The task is to find the strain along [11-20] under uniaxial stress at which the volume per atom of FeNi3 (R-3m) reaches 11.18 Å³, within 0.01 Å³. Each run is a MACE-MPA-0 calculation in MACE. The workflow accepts -2, -1, 0, +1 and +2 % as settings and no others.

The initial run is made at +2 % and gives 11.26 Å³.

The current value is too high. Since stretching a crystal usually gives it more volume, the next run uses +1 %, which gives 11.22 Å³.

The linear estimate from the last two runs is about 0.0 %. The run at 0 %, the closest available setting, gives 11.17 Å³.

This is within the tolerance of the target, and the search ends after three runs.